# Finding the biaxial strain in the (0001) plane that gives CaGaSiH (P3m1) a chosen phonon-limited electron mobility at 300 K in the strained plane

At what biaxial strain in the (0001) plane does the phonon-limited electron mobility at 300 K in the strained plane of CaGaSiH (P3m1) reach 240.09 cm²/(V s), within 6.00 cm²/(V s)? Calculations with PBEsol in Quantum ESPRESSO answer this. For the mobility, the bands were fitted to HSE06 in VASP, and the electron–phonon couplings come from a GGA in Quantum ESPRESSO. Only -1.5, 0, +1.5 and +3 % are open to calculation.

The first run, at 0 %, gives 351.65 cm²/(V s). That is too high. One run does not show which way to go, so we try +3 %. This gives 243.11 cm²/(V s). Close enough to the target of 240.09 cm²/(V s). The search ends after two runs.